The mean nearest-neighbour distance of NbMo3SeS7 (Pm) as a function of biaxial strain in the (001) plane

I sought the biaxial strain in the (001) plane at which the mean nearest-neighbour distance of NbMo3SeS7 (Pm) comes to 2.4493 Å with a tolerance of 0.0020 Å, running rev-vdW-DF2 calculations in VASP at several settings. Calculations are available only at the following settings: -3, -1.5, 0, +1.5 and +3 %.

The first run, at 0 %, gives 2.4280 Å.
The value so far is too low. Since stretching a crystal usually moves its atoms apart, I move to +1.5 %, which gives 2.4377 Å.
The straight line through the previous two results meets the target near +3.3 %. I chose +3 % as the closest setting and obtained 2.4485 Å.
With this result inside the tolerance, no further runs are needed. The search took three runs.

I summarise the runs of this section in the table below, keeping the order in which they were done.

| strain (%) | mean nearest-neighbour distance (Å) |
|---|---|
| 0 | 2.4280 |
| 1.5 | 2.4377 |
| 3 | 2.4485 |